Searching crystals that contain calcium for a chosen volume per atom

The task is to find a crystal with a volume per atom of 9.53 Å³, within 1.00 Å³. There are 14 crystals that contain calcium to choose from. We calculate them one by one with LDA in VASP.

We start from the mean atomic mass, which is known for all candidates:

| candidate | structure | mean atomic mass (u) |
|---|---|---|
| CaGeH4 | P-6m2 | 19 |
| CaSiN2 | I-42d | 24 |
| CaTi2PbO6 | I-42m | 44 |
| CaTaNb2O6 | Amm2 | 50 |
| Ca4P2O | I4/mmm | 34 |
| CaSn2O5 | Cmcm | 45 |
| CaTiO3 | cubic perovskite | 27 |
| Ca4SiIBr3 | P-43m | 62 |
| SrCaS2 | R-3m | 48 |
| CaTiO3 | Pnma | 27 |
| SrCaRu2O6 | I-42m | 43 |
| BaCaHf2O6 | P4/mmm | 63 |
| CaTe | zinc blende | 84 |
| BaCaSn2O6 | Pm | 51 |

Earlier results for crystals that contain calcium show a pattern. Those with a higher mean atomic mass mostly have a larger volume per atom. We use this to choose the next candidate.

The search begins with CaTe, which gives 41.60 Å³. The result is too high. A crystal with a lower mean atomic mass should help. We choose CaTiO3 (cubic perovskite), at 27 u, and get 11.08 Å³. The straight line through the last two results reaches the target at a mean atomic mass of about 24 u, and CaSiN2 (24 u) is closest among those left. It gives 11.61 Å³. The rule of thumb did not work for CaSiN2. Its result lies further from the target. The mean atomic mass is only part of the story. We go on. With the value too high, the next choice is CaGeH4, whose mean atomic mass of 19 u is lower. The calculation gives 8.94 Å³. With this crystal the search is complete.